Biaxial strain in the (001) plane as a control parameter for the in-plane stress of MnNi6Pt5 (P4/mmm)

For MnNi6Pt5 (P4/mmm), the biaxial strain in the (001) plane is sought at which the in-plane stress comes to -3.64 GPa, with a tolerance of 0.60 GPa. Each run is a PET-OMat-S calculation in UPET. Calculations are available only at -2, -1, +1 and +2 %.

A first calculation at -2 % yields -5.36 GPa. It is known that more stretching needs more tensile stress. Given a result that is too low, the search continued with -1 %, which gave -2.50 GPa. The neighbouring settings -2 % and -1 % give results on either side of -3.64 GPa, both outside the tolerance. No setting in the search satisfies it. The best available is -1 %, with -2.50 GPa, while a linear estimate puts the target at about -1.4 %.